The volume per atom of PtSi (Pnma) is to be brought to 14.853 Å³, within 0.008 Å³, by adjusting the strain along [100] under uniaxial stress. Each run is a PET-OMAD-S calculation in UPET 0.3.1. The settings open to calculation are restricted to -1, 0, +1 and +2 %.

The initial run is made at 0 % and gives 14.868 Å³.

The search has so far produced a value that is too high. Because stretching a crystal usually gives it more volume, it proceeds to −1 %, where the result is 14.829 Å³.

The target of 14.853 Å³ lies between the results for −1 % and 0 %, which are neighbouring settings, but neither falls within the tolerance. The closer of the two is 0 %, at 14.868 Å³. A linear interpolation between them reaches the target at about −0.4 %.